The aim is to find the biaxial strain in the (100) plane at which the volume per atom of Na3AsS4 (P-42_1c) reaches 21.979 Å³, to within 0.080 Å³. This is determined from calculations with PBE in GPAW. Results can only be obtained for -2.4, -1.2, 0, +1.2 and +2.4 %.

The first run, at +1.2 %, gives 23.088 Å³. At this stage the result is too high. It is known that stretching a crystal usually gives it more volume, so the search moved to 0 %, which gave 22.698 Å³. A straight line through the last two runs reaches the target at about -2.2 %. The nearest available setting is -2.4 %, which gives 21.963 Å³. This meets the target within the tolerance, so the search is complete after three runs.